Calculations with PBEsol in GPAW are used to find at which pressure the c-axis Drude plasma energy of Pt2Si (I4/mmm) equals 9.179 eV, within 0.006 eV. Calculations are available only at 0, 2, 4, 6 and 8 GPa.

Starting at 0 GPa, the result is 9.128 eV.

The search began at the end of the range of settings, where the result came out too low. This leaves settings on one side only. With 2 GPa the calculation gives 9.181 eV. The target is reached within the tolerance, and the search finishes here.